At which biaxial strain in the (0001) plane does CsVBr3 (P6_3/mmc) reach a mean nearest-neighbour distance of 2.852 Å, to within 0.003 Å? This is settled by PET-OMat-S+D3(BJ) calculations run in UPET. We can run at -3, -1.5, 0, +1.5 and +3 %, with nothing in between.

The search starts at 0 %, which gives 2.860 Å. With the value too high and the fact that stretching a crystal usually moves its atoms apart, -3 % is the next setting to run. It yields 2.831 Å.

A straight line through the last two runs reaches the target near -0.8 %. The nearest available setting is -1.5 %, which gives 2.846 Å. No setting meets the tolerance. -1.5 % and 0 % are neighbours and bracket 2.852 Å, yet both miss. The nearer one is -1.5 %, with 2.846 Å. Linear interpolation puts the target at roughly -0.9 %.